# Sr2HfRuO6 (C2/m): finding the biaxial strain in the (100) plane that gives the wanted mean nearest-neighbour distance

The task: find the biaxial strain in the (100) plane at which Sr2HfRuO6 (C2/m) has a mean nearest-neighbour distance of 2.1129 Å, within 0.0020 Å. We use PBE in SIESTA for each run. The calculations can be done at -2, -1, 0, +1 and +2 %. No other settings are available.

We start at 0 %. The result is 2.1277 Å. The last value was too high. Since stretching a crystal usually moves its atoms apart, the right move is toward -1 %. The result there is 2.1139 Å. That falls within the tolerance. We are done after two runs.